## The pressure needed for a given lattice parameter c of TaNb2P3 (I4/mmm)

For TaNb2P3 (I4/mmm), the task is to find the pressure at which the lattice parameter c comes to 14.98 Å, give or take 0.02 Å. The runs were done with PBEsol in GPAW. One thing to be aware of is that the setting cannot be varied freely. Runs are possible at 0, 4, 8 and 12 GPa and at no other values.

A first run at 0 GPa gives 15.11 Å. The current result is too high, and pressure usually shortens the lattice parameters. Putting those two together, the next setting to try was 4 GPa. It gave 14.98 Å. That is close enough to 14.98 Å, so no further runs were needed.